**Pressure needed for a target density of Cs2TiCu2Se4 (P4_2/mcm)**

Task: set the pressure so that the density of Cs2TiCu2Se4 (P4_2/mcm) is 5.58 g/cm³, within 0.01 g/cm³. Method: PBEsol. Program: GPAW. Only the settings 0, 0.5, 1, 1.5 and 2 GPa can be computed.

Start at 0 GPa. The run gives 5.29 g/cm³. The value so far is too low. Since pressure raises the density, the next setting is 0.5 GPa. It gives 5.36 g/cm³. A straight line through the last two runs reaches the target at about 2.07 GPa. The nearest available setting is 2 GPa. It gives 5.58 g/cm³. This lies within the tolerance. The search is complete after three runs.

Below is the full list of runs, in the order they were carried out.

```
pressure (GPa)  density (g/cm³)
0                          5.29
0.5                        5.36
2                          5.58
```